Determination of the pressure giving a set lattice parameter b for ZrTa2NbSi4 (Pmmm)

For ZrTa2NbSi4 (Pmmm), which pressure gives a lattice parameter b of 4.6686 Å within 0.0060 Å? Calculations with PBEsol in VASP 6.6.1 decide. Given: calculations can be carried out at 0, 3, 6 and 9 GPa and at no intermediate or further setting.

The first run is at 9 GPa and gives 4.5495 Å.
The value is too low. Given that pressure usually shortens the lattice parameters, the appropriate next setting is 6 GPa. The run with 6 GPa gives 4.5845 Å.
The last two runs, joined by a straight line, put the target near -1.2 GPa. Run at 0 GPa, the closest available: 4.6653 Å.
That meets the target of 4.6686 Å within the tolerance, so no further run is needed.